A target band gap among crystals that contain phosphorus

This entry looks for a band gap of 0.63 eV, to within 0.04 eV, among 9 crystals that contain phosphorus, calculating one candidate at a time with PBE+D3(BJ) in SIESTA 5.4.2. From earlier runs, the volume per atom of each candidate is as follows.

| candidate | volume per atom (Å³) |
|---|---|
| Al3AsP2 (Imm2) | 21.267 |
| Si3P4 (P6_3/m) | 21.402 |
| Al2SbP (P-4m2) | 24.555 |
| Ga2SbP (P-4m2) | 24.622 |
| In2SbP (P-4m2) | 30.387 |
| In3SbAsP (Cm) | 29.919 |
| In4As3P (Pm) | 28.306 |
| Ga2AsP (P3m1) | 21.888 |
| KPb2PCl2 (P-6m2) | 28.825 |

Within crystals that contain phosphorus, earlier results mostly pair a larger volume per atom with a smaller band gap. The selection follows this. In3SbAsP is calculated first and gives 0.00 eV. The result lies below the target, so the search moves to a smaller volume per atom. Ga2SbP, at 24.622 Å³, gives 0.18 eV. Below target, so the next pick is Al3AsP2, whose volume per atom, 21.267 Å³, is smaller. Result: 1.43 eV. Too high. Next is Al2SbP, which has a larger volume per atom (24.555 Å³), giving 0.62 eV. Found it. This crystal meets the tolerance after four runs.